The task was to identify which of 11 crystals of four elements has a transverse speed of sound of 3.9 km/s within 0.1 km/s. The transverse speed of sound was computed successively for individual candidates with PET-OMAD-S in UPET 0.3.1. As a starting point, the table below lists the volume per atom of each candidate as obtained in earlier calculations.

| candidate | structure | volume per atom (Å³) |
|---|---|---|
| Na2InAgP2 | P-4m2 | 21.017 |
| NaLi2AgS2 | P-4m2 | 18.115 |
| GaIn3Sb2As2 | P-4m2 | 29.858 |
| Zr3Hf2TiN6 | P3m1 | 11.248 |
| AlInB3N5 | Cm | 8.192 |
| CuAgPdBi | P3m1 | 18.398 |
| ScHfCo4Si4 | Cmmm | 13.092 |
| BaSrCu4O4 | I-4m2 | 15.265 |
| TaNb5C2N4 | C2/m | 10.717 |
| GaHgSbTe | R3m | 31.338 |
| Al4Ga4P7N | Cm | 18.955 |

Earlier results for crystals of four elements show that those with a larger volume per atom mostly have a lower transverse speed of sound. This trend was used to guide the choice among the candidates. The calculation for Na2InAgP2, taken first, gives 2.0 km/s. With the value below the target, the search moved to TaNb5C2N4, a crystal with a smaller volume per atom (10.717 Å³), which gives 3.9 km/s. With the tolerance met, this crystal is identified as the one sought.